**V3MoO8 (Cm): the pressure that gives a wanted mean nearest-neighbour distance**

We searched for the pressure that brings the mean nearest-neighbour distance of V3MoO8 (Cm) to 1.784 Å within 0.001 Å, using LDA in the unnamed code. The calculations are limited to 0, 3, 6, 9 and 12 GPa.

At 0 GPa, the starting value is 1.797 Å. So far the result is too high, and pressure usually brings the atoms closer together. The search therefore moves to 3 GPa, with 1.794 Å. A straight line through the last two runs reaches the target near 13.0 GPa. The nearest available setting, 12 GPa, gives 1.784 Å. The result is within tolerance, which ends the search after three runs.